The aim is to find, among 12 crystals of three elements, a crystal whose minimum direct gap is 2.0 eV within 0.2 eV. We use mBJ in VASP and calculate one candidate at a time. The structures used here come from an earlier relaxation with PBEsol.

For guidance, the table below gives the known mean atomic mass of each candidate.

```
candidate,mean atomic mass (u)
Si3GeO8 (Immm),23.74
ScGaO3 (R3c),32.54
LuScO3 (P-3m1),53.58
Cd3Hg2Se5 (I-4m2),113.33
ZnCdSe2 (P3m1),83.93
Pb5Se3S2 (C2/m),133.70
Cs3AgO (P6_3/mmc),104.52
Mg2Zn3O5 (R3m),32.47
Al2GaF9 (P4/mmm),24.56
Cd2SnO4 (Pbam),58.22
LiAlS2 (P3m1),24.51
KTaO3 (R-3),53.61
```

In earlier results for crystals of three elements, a higher mean atomic mass usually came with a smaller minimum direct gap. The search makes use of this. For Cd2SnO4, the first candidate, the minimum direct gap is 2.4 eV. We need a lower value, so we choose ZnCdSe2 with its higher mean atomic mass of 83.93 u. It gives 2.2 eV. This crystal is the one we were looking for.